**On the biaxial strain in the (0001) plane required for a given density of Te (P3_121)**

The question considered here is which biaxial strain in the (0001) plane gives Te (P3_121) a density of 6.94 g/cm³, to within 0.02 g/cm³. It is answered with PBE+D3(BJ) calculations carried out in Quantum ESPRESSO 7.5. The set of settings at which calculations were possible is limited to -3, -1.5, 0, +1.5 and +3 %.

The starting point is 0 %, for which the calculation returns 6.67 g/cm³. The search has so far produced a value that is too low. As stretching a crystal usually lowers its density, the next run is made at -3 %, which returns 6.93 g/cm³. This lies within the tolerance around the target of 6.94 g/cm³, and the search ends after two runs.